### Crystals of space group P-4m2: identification of a crystal with a target effective electron mass

Target: an effective electron mass of 0.40 mₑ, within 0.01 mₑ. Candidates: 8 crystals of space group P-4m2. Method: PBEsol in Quantum ESPRESSO, one candidate per run. Values of minimum direct gap for each candidate, from earlier calculations, are listed below.

\begin{tabular}{lr}
\hline
candidate & minimum direct gap (eV) \\
\hline
Zr3GeO8 & 1.09 \\
ZnBeS2 & 3.06 \\
Zr2HfSiO8 & 1.78 \\
AlAgTe2 & 0.54 \\
Cd2SeS & 0.65 \\
TiSi3C4 & 1.27 \\
GaInAsP & 0.35 \\
CdPbSe2 & 1.04 \\
\hline
\end{tabular}

Earlier results show that effective electron masses of crystals of space group P-4m2 mostly rise with their minimum direct gaps. The choice of candidates follows this. The first candidate is Cd2SeS. Its effective electron mass comes out as 0.07 mₑ. The result falls short of the target. The next candidate has a larger minimum direct gap: Zr2HfSiO8 (1.78 eV), which gives 0.40 mₑ. This crystal is the one sought, and the search ends.